Tuning the volume per atom of CuAu2Ge3 (P-3m1) by varying the biaxial strain in the (0001) plane

To find the biaxial strain in the (0001) plane at which CuAu2Ge3 (P-3m1) has a volume per atom of 18.725 Å³ (within 0.020 Å³), I ran MACE-MPA-0 calculations in MACE 0.3.16. Only -0.75, 0, +0.75 and +1.5 % are available as settings for the runs.

The first run, at 0 %, gives 18.859 Å³. So far the value is too high. The next setting follows from the fact that stretching a crystal usually gives it more volume, which points to -0.75 %. Its result is 18.717 Å³. That meets the target within the tolerance, and the search ends there.